# How biaxial strain in the (0001) plane controls the volume per atom of Zn2CdS3 (P3m1)

The task: find the biaxial strain in the (0001) plane at which the volume per atom of Zn2CdS3 (P3m1) comes to 21.536 Å³, within 0.040 Å³. The runs use Stillinger-Weber in LAMMPS 22 Jul 2025. Only a limited set of settings is available. It consists of -1.6, -0.8, 0, +0.8 and +1.6 %.

Run one is at 0 %. It yields 21.352 Å³.

Our value is too low. Because stretching a crystal usually gives it more volume, the search moves toward +1.6 %. That run gives 21.748 Å³.

Next comes a linear estimate. The last two runs point to about +0.74 %. At +0.8 %, the closest setting, the result is 21.550 Å³.

That is close enough to 21.536 Å³. The search stops after three runs.